We look for a crystal with a band gap of 3.00 eV, within 0.20 eV. There are 10 crystals of three elements to choose from. Each candidate is calculated on its own, with r2SCAN in VASP 6.6.1. Before these calculations, the structures were relaxed with a different method, PBEsol.

The mean atomic mass of each candidate is already known. It is listed below.

```
candidate              mean atomic mass (u)
NbMnC2 (Amm2)                         42.97
GaB3P4 (Amm2)                         28.26
Si2CO6 (C2)                           18.24
Hf3Sn3N8 (R-3m)                       71.69
ZrSnS2 (R-3m)                         68.51
SiCO4 (I4_1md)                        17.35
TaNbRu2 (P2/m)                       119.00
NaReO4 (I4_1/a)                       45.53
MgCuSn (half-Heusler)                 68.85
ScNbO4 (Pmn2_1)                       33.64
```

Which candidate comes next? For crystals of three elements, earlier results help. A higher mean atomic mass there mostly means a smaller band gap.

1. First we calculate MgCuSn. Its band gap is 0.00 eV.
2. The value is below the target. So the next crystal should have a lower mean atomic mass. ScNbO4 has 33.64 u, and it gives 2.90 eV.

This matches the target of 3.00 eV. The search ends here.